Objective: find the pressure at which the lattice parameter c of SiGe2SnO8 (Imm2) reaches 5.831 Å within 0.004 Å. Each run is a rigid-ion Morse calculation in LAMMPS 22 Jul 2025. Runs are available only at the following settings: 0, 4, 8 and 12 GPa.

The first run is made at 0 GPa and gives 5.885 Å. As pressure usually shortens the lattice parameters, a value that is too high indicates on which side to continue. The next run uses 4 GPa and yields 5.859 Å. From a linear estimate the target lies at about 8.3 GPa. At 8 GPa, the nearest available setting, the value is 5.834 Å. The tolerance is met. No further runs are made.

Each run described above appears below, ordered by time of execution.

| pressure (GPa) | c (Å) |
|---|---|
| 0 | 5.885 |
| 4 | 5.859 |
| 8 | 5.834 |